Which of 11 crystals of two elements has a density of states near the Fermi level of 0.653 states/eV per atom, within 0.010 states/eV per atom? The density of states near the Fermi level is calculated with PBE+D3 in CP2K, one candidate at a time. Earlier calculations have already determined the volume per atom of each candidate. These values are listed here.

| candidate | structure | volume per atom (Å³) |
|---|---|---|
| InAg | CsCl type | 20.974 |
| Ca2N | R-3m | 23.760 |
| CaCd | CsCl type | 27.497 |
| Li3Pb | Fm-3m | 18.361 |
| LaIn3 | Cu3Au type | 26.837 |
| LaSi | Pnma | 25.256 |
| InAu | CsCl type | 20.744 |
| MgAg | CsCl type | 18.726 |
| InCu | CsCl type | 17.301 |
| Li3Mg | Fm-3m | 19.830 |
| GaN | WC type | 10.261 |

Earlier results for crystals of two elements show that those with a larger volume per atom mostly have a higher density of states near the Fermi level. This guides the choice of candidates.

First, Li3Pb is calculated, with a density of states near the Fermi level of 0.300 states/eV per atom.

The value is too low. Moving to a larger volume per atom, we calculate CaCd, whose volume per atom is 27.497 Å³, and obtain 0.648 states/eV per atom.

Since this value is within the tolerance of the target, the crystal is the one sought, found after two runs.